This section searches 11 crystals of three elements for an effective hole mass of 1.546 mₑ, with a tolerance of 0.090 mₑ. We compute the effective hole mass of one candidate after another with PBE in VASP 6.6.1.

The table below lists the band gap for every candidate, taken from earlier calculations.

| candidate | structure | band gap (eV) |
|---|---|---|
| Mg4PBr5 | P-62m | 1.877 |
| Ti3Bi4O12 | C2/m | 1.796 |
| BaPb3Se4 | Pm-3m | 0.656 |
| Rb2LiAu3 | P-3m1 | 0.298 |
| RuTeSe | Pmn2_1 | 0.432 |
| K5Ca2P3 | I4/mmm | 0.505 |
| ZnGeN2 | P2_1/c | 1.487 |
| La5AlO9 | R3 | 3.919 |
| Rb2Sn2O3 | R-3m | 1.227 |
| Y12SiO20 | I23 | 3.165 |
| Mg3CdO4 | P3m1 | 1.212 |

Earlier results for crystals of three elements show that those with a larger band gap mostly have a larger effective hole mass. This guides the choice of candidates.

We take ZnGeN2 first and obtain an effective hole mass of 0.590 mₑ. Too low a value calls for a larger band gap. With 1.877 eV, Mg4PBr5 fits, and its calculation yields 1.605 mₑ. Here the result agrees with the target of 1.546 mₑ, which identifies this crystal as the one sought.